Calculations with r2SCAN in VASP were used to find at which biaxial strain in the (100) plane the mean nearest-neighbour distance of LuYO3 (Pnma) came to 2.214 Å, within 0.003 Å. Runs were possible only at -1.5, 0, +1.5 and +3 %.

The starting point was 0 %, where the value came out as 2.197 Å. At this point the result was too low. It is known that stretching a crystal usually moves its atoms apart, so the search moved to +3 %. This gave 2.221 Å. From the last two runs, a linear estimate placed the target near +2.1 %. The closest setting that could be used was +1.5 %, where the value was 2.208 Å. Between the adjacent settings +1.5 % and +3 %, the result passed through 2.214 Å without either value landing within the tolerance. The recorded best was +1.5 %, with 2.208 Å. On a straight line between the two results, the target would be reached at about +2.2 %.